Adjusting the biaxial strain in the (001) plane to give AlInAg2Te4 (I-4) a chosen mean nearest-neighbour distance

The aim is a mean nearest-neighbour distance of 2.7122 Å for AlInAg2Te4 (I-4), within 0.0009 Å, by changing the biaxial strain in the (001) plane. Each setting was calculated with PBE, using GPAW 26.7.0. One thing to be aware of is that the setting cannot be varied freely. Runs are possible at -1.6, -0.8, 0, +0.8 and +1.6 % and at no other values.

A first run at 0 % gives 2.7208 Å. The current result is too high, and stretching a crystal usually moves its atoms apart. Putting those two together, the next setting to try was -0.8 %. It gave 2.7163 Å. If the value changed linearly, the target would be reached near -1.53 %. So the next run is at -1.6 %, the nearest setting available, giving 2.7120 Å. That is close enough to 2.7122 Å, so no further runs were needed.